A wanted maximum gap near the Fermi level among point defects in crystals that contain magnesium

I look for a maximum gap near the Fermi level of 1.214 eV, within 0.060 eV, among 11 point defects in crystals that contain magnesium. Each candidate is calculated separately with PBEsol in the unnamed code. Known distances to the site's neighbours of the candidates, from earlier calculations:

```
candidate   crystal structure                      defect  mean distance to neighbours (Å)
Mg2Zn3Te5                 R3m  As-doped, cell of 40 atoms                           2.5432
MgMoO4                   C2/m   V-doped, cell of 24 atoms                           1.7156
MgScGaSnN4                 Pm   S-doped, cell of 32 atoms                           2.4358
MgCr2O4              I4_1/amd  Cl-doped, cell of 28 atoms                           2.3664
MgZn2O3                    Cm   Y-doped, cell of 36 atoms                           2.1371
MgTiGeO5                 Amm2  Au-doped, cell of 48 atoms                           2.2971
MgO                 rock salt  Ge-doped, cell of 54 atoms                           2.2336
MgGeN2                 Pna2_1   C-doped, cell of 32 atoms                           2.0610
MgSnO3                    R-3  In-doped, cell of 40 atoms                           2.1680
MgSe              zinc blende  Mo-doped, cell of 54 atoms                           2.5677
MgZnSn2O6                  R3  Al-doped, cell of 40 atoms                           1.9299
```

Previous results for point defects in crystals that contain magnesium link distance to the site's neighbours and maximum gap near the Fermi level. Those with a larger distance to the site's neighbours mostly have a smaller maximum gap near the Fermi level, and I choose on that basis. I begin with C-doped MgGeN2 and get a maximum gap near the Fermi level of 1.820 eV. The result is above the target, so the next pick has a larger distance to the site's neighbours. That is Au-doped MgTiGeO5, with 2.2971 Å, and it gives 1.438 eV. A linear estimate gives a distance to the site's neighbours of about 2.4355 Å. Among the remaining candidates, S-doped MgScGaSnN4 is closest with 2.4358 Å. It gives 1.215 eV. That matches 1.214 eV, so the search ends here.